Which of 8 crystals of four elements has a minimum direct gap of 2.958 eV, within 0.090 eV? We calculate the minimum direct gap one candidate at a time with r2SCAN in VASP.

Earlier calculations give the mean nearest-neighbour distance of each candidate, as the following table lists.

```
candidate,mean nearest-neighbour distance (Å)
Zr2SiSnO8 (Imm2),1.913
In4B2Sb3As3 (C2),2.354
ZnAl2SiN4 (Pm),1.809
ScGa2InN4 (P4mm),2.069
Cs4GePb3Br12 (Im-3m),3.124
Al6GaAs6N (Cm),2.294
Ga5SbAs2P2 (Imm2),2.440
BaZr2SnO6 (I-42m),2.221
```

Earlier results for crystals of four elements show that those with a larger mean nearest-neighbour distance mostly have a smaller minimum direct gap. We use this to guide the choice.

First we compute ScGa2InN4 and find a minimum direct gap of 1.434 eV. Too low, so we turn to a smaller mean nearest-neighbour distance and pick ZnAl2SiN4 (1.809 Å). The result is 3.007 eV. With this the target 2.958 eV is reached, and this crystal is our answer. The search uses two runs.